The density of SiGe3 (R-3m) is to reach 4.28 g/cm³, within 0.01 g/cm³, by a suitable choice of biaxial strain in the (0001) plane. Calculations with GFN1-xTB in tblite 0.8.0 find it. Only the settings 0, +0.5, +1 and +1.5 % can be used for runs.

Start at +1.5 %: the result is 4.22 g/cm³.

With the value too low and given that stretching a crystal usually lowers its density, the search moves to +0.5 %. Result: 4.27 g/cm³. This matches 4.28 g/cm³ within the tolerance, which ends the search.